Selecting from crystals that contain tellurium by target minimum direct gap

This brief searches 10 crystals that contain tellurium for a minimum direct gap of 1.3 eV within 0.1 eV. Candidates are calculated one by one with PBE in CP2K 2026.2. The crystal structures had been relaxed beforehand with PBEsol.

The candidates are listed below with their mean atomic mass, which is already known.

\begin{tabular}{lrr}
\hline
candidate & structure & mean atomic mass (u) \\
\hline
Zn2TeSe & Pmn2\_1 & 84.33 \\
Sr2TeO5 & C2/c & 47.85 \\
P2Te2O9 & Cc & 35.47 \\
Li4TeO5 & P-1 & 23.54 \\
Pb5TeS4 & I4/m & 129.18 \\
MgZn5Te6 & R3 & 93.07 \\
MgHg2Te3 & I-4m2 & 134.71 \\
Li2ZrTeO6 & R3 & 32.87 \\
Mg3HgTe3S & P3m1 & 86.05 \\
K2BiSbTe4 & C2/m & 114.92 \\
\hline
\end{tabular}

For crystals that contain tellurium, earlier data link a higher mean atomic mass to a smaller minimum direct gap in most cases, and this steers the selection.

Candidate one is Pb5TeS4: 0.2 eV.

Too low, so the search moves to a lower mean atomic mass and takes MgZn5Te6, with 93.07 u. The result is 1.3 eV.

The search ends with this crystal, which meets the target after two runs.